At which pressure does the volume per atom of W3Mo5N8 (P-3m1) come to 9.76 Å³? The tolerance is 0.03 Å³. Runs are done with vdW-DF-C09 in SIESTA. The available settings are 0, 3, 6 and 12 GPa. No others can be run.

The first run is at 12 GPa. It gives 9.70 Å³. Current value: too low. Since pressure lowers the volume per atom, the search moves toward 6 GPa. The run at 6 GPa gives 9.84 Å³. No setting reaches the target of 9.76 Å³. The neighbouring settings 6 GPa and 12 GPa give results on either side of it. Neither result is within the tolerance. The closer one is 12 GPa, with 9.70 Å³. A straight line between the two results reaches the target at about 9.4 GPa.